For Zn3SeS2 (P3m1), I searched for the biaxial strain in the (0001) plane that gives a density of 4.32 g/cm³ within 0.01 g/cm³, using calculations with MACE-MPA-0 in MACE 0.3.16. Only 0, +1.2, +2.4 and +3.6 % could be used as settings in my runs.

The first calculation was at 0 %, and the result was 4.40 g/cm³. The value so far was too high. Since stretching a crystal usually lowers its density, I moved to +1.2 %, which gave 4.32 g/cm³. The result is within the tolerance, which ended the search after two runs.